At what biaxial strain in the (001) plane does Rb2HgF4 (I4/mmm) reach a density of 5.26 g/cm³, to within 0.01 g/cm³? Calculations with PET-OMAD-S in UPET 0.3.1 answer this. Any answer must be taken from the settings that can actually be run, which are -2.25, -1.5, -0.75 and 0 %.

At 0 %, the first value obtained is 5.17 g/cm³.

As stretching a crystal usually lowers its density, and the result so far is too low, -0.75 % is tried next. It yields 5.22 g/cm³.

On a straight line through the two most recent points, the target would be met at about -1.35 %. The closest available setting, -1.5 %, gives 5.26 g/cm³.

This meets the target of 5.26 g/cm³ within the tolerance, so no further runs are needed.